## Searching crystals that contain rhenium for a target Fermi velocity

To find a crystal with a Fermi velocity of 6.397 ×10⁵ m/s within 0.100 ×10⁵ m/s among 12 crystals that contain rhenium, candidates are calculated one after another with PBE in GPAW 26.7.0. Earlier calculations provide the mean nearest-neighbour distance of all candidates, as summarized below.

| candidate | mean nearest-neighbour distance (Å) |
|---|---|
| ReMo (R-3m) | 2.790 |
| Re2W (I4/mmm) | 2.699 |
| CrRe2 (P-3m1) | 2.653 |
| RhRe (P4/mmm) | 2.696 |
| NbRe (Cmmm) | 2.759 |
| ReW (Cmmm) | 2.715 |
| RuRe (P-3m1) | 2.669 |
| TiTaRe2 (P2/m) | 2.694 |
| ReMo (Cmmm) | 2.711 |
| ZnNi2Re (Pmmm) | 2.556 |
| TaRe (Cmmm) | 2.745 |
| TaVRe2 (P2/m) | 2.675 |

Within crystals that contain rhenium, those with a larger mean nearest-neighbour distance have mostly shown a higher Fermi velocity in earlier results, and the selection follows this rule. TiTaRe2 comes first and gives 5.178 ×10⁵ m/s. With the result below the target, the search moves to a larger mean nearest-neighbour distance and takes TaRe (2.745 Å), which gives 6.435 ×10⁵ m/s. This crystal meets the target of 6.397 ×10⁵ m/s, so the search ends after two runs.